### Choosing the share of Si replaced by Ge for LiGaSi (half-Heusler) to reach a set bulk modulus

Which share of Si replaced by Ge gives LiGaSi (half-Heusler) a bulk modulus of 60.0 GPa, within 0.5 GPa? To find out, we ran PBEsol calculations in GPAW at several settings. Only the settings 0, 25, 50, 75 and 100 % were available for the runs.

Starting at 75 %, we obtain 57.2 GPa.

This is too low, and a single run does not show which way to go. A second run at 50 % gives 59.7 GPa. The search is therefore complete after two runs.